This search looks for the biaxial strain in the (001) plane at which the in-plane stress of ZnGa4CdO8 (C2/m) equals -2.9 GPa within 0.3 GPa. Each run is a SevenNet-0 calculation in SevenNet. Calculations can be run at -1, -0.5, +0.5 and +1 %, but not at values in between or beyond these.

My first run is at -0.5 % and gives -1.5 GPa. The value so far is too high. Since more stretching needs more tensile stress, I moved to -1 %, which gave -3.0 GPa. That is within the tolerance, so the search stops here. An interpolation between the runs puts the exact value of -2.9 GPa at about -0.967 %.